Finding the biaxial strain in the (0001) plane that gives InFe2O4 (R-3m) a target volume per atom

We look for the biaxial strain in the (0001) plane at which InFe2O4 (R-3m) has a volume per atom of 12.304 Å³, within 0.040 Å³, using PET-OMat-S calculations in UPET. Calculations are available only at the following settings: -3, -1.5, 0, +1.5 and +3 %.

Starting at +1.5 %, the run gives 12.661 Å³.

The value so far is too high. Since stretching a crystal usually gives it more volume, the next run moves to −1.5 %, which gives 12.308 Å³. Here the result meets the tolerance, and the search ends.